Using PET-MAD-S 1.6 in UPET, we will search for the share of Rb replaced by K at which the density of Rb2ClF (Pma2) comes to 2.712 g/cm³, allowing a deviation of 0.050 g/cm³. In this tutorial, the only settings we can run are 0, 25, 75 and 100 %.

The first calculation, at 100 %, gives 2.056 g/cm³. At this point the search has one direction open: the first run used an end setting and its value was too low. So 25 % is next, and it gives 2.739 g/cm³.

That is within the tolerance of the target, so the search is finished. For a finer answer, interpolation between the runs puts exactly 2.712 g/cm³ at roughly 28.0 %.